This entry determines the pressure at which Cu2ZnSnSe4 (I-4) attains a lattice parameter a of 5.71 Å, within a tolerance of 0.01 Å. The calculations use PBE and were run in GPAW 26.7.0. The available settings are restricted to 0, 0.5, 1 and 2 GPa, and no intermediate values can be computed.

The search begins at 0 GPa, where the value obtained is 5.77 Å. The value obtained so far is too high. Since pressure usually shortens the lattice parameters, the next run is made at 1 GPa, which gives 5.74 Å. A straight line through the last two runs reaches the target at about 2.00 GPa. The nearest available setting is 2 GPa, which gives 5.71 Å. With 5.71 Å at 2 GPa, the target is met after three runs.

The table below records each run in the sequence in which it was performed.

| pressure (GPa) | a (Å) |
|---|---|
| 0 | 5.77 |
| 1 | 5.74 |
| 2 | 5.71 |